We want the share of Ga replaced by Sc at which ZnGa2O4 (spinel) has a density of 5.023 g/cm³, give or take 0.080 g/cm³. I used PBE in Quantum ESPRESSO 7.5 to find it. The settings available to me are 0, 25, 50, 75 and 100 %, and nothing in between.

Starting at 100 %, I got 4.274 g/cm³.

Since the first run already used a setting at the end of the range, there was nowhere to go but back. Its value had been too low. I moved to 75 %. That run gives 4.645 g/cm³.

Drawing a straight line through the last two points puts the target near 50 %. The nearest setting I can use is 50 %. It gives 5.037 g/cm³.

That is close enough to the target of 5.023 g/cm³, and I stopped there.